# Choosing among crystals that contain nitrogen by their maximum zone-centre phonon frequencies without LO shift

The task is to find, among 12 crystals that contain nitrogen, one whose maximum zone-centre phonon frequency without LO shift is 588.4 cm⁻¹ to within 7.0 cm⁻¹. Each candidate is calculated separately with PET-OMat-S+D3(BJ) in UPET 0.3.1.

We begin from earlier calculations, which give the following mean nearest-neighbour distance for the candidates.

\begin{tabular}{lrr}
\hline
candidate & structure & mean nearest-neighbour distance (Å) \\
\hline
YSc5N6 & P4/mmm & 2.2192 \\
YGaN2 & I4\_1/amd & 2.0623 \\
Ti3Si3N8 & R-3m & 1.9054 \\
Sn3N4 & P31c & 2.0383 \\
ScIn5N6 & P31m & 2.1390 \\
YSc2Al3N6 & Cm & 2.0825 \\
Sc2AlGaN4 & P4/mmm & 2.1309 \\
YGaN2 & P-4m2 & 2.0734 \\
Sc4InN5 & C2/m & 2.2182 \\
InN & wurtzite & 2.1691 \\
AlGa2N3 & P-3m1 & 2.0738 \\
Al2GaP2N & P3m1 & 2.1521 \\
\hline
\end{tabular}

The choice is guided by earlier results for crystals that contain nitrogen, in which a larger mean nearest-neighbour distance mostly comes with a lower maximum zone-centre phonon frequency without LO shift. Our first choice is InN, and its maximum zone-centre phonon frequency without LO shift is 554.9 cm⁻¹. Since the value is too low, we choose ScIn5N6, whose mean nearest-neighbour distance is smaller, at 2.1390 Å. Its result is 583.2 cm⁻¹. This is the crystal we were looking for, so the search ends here.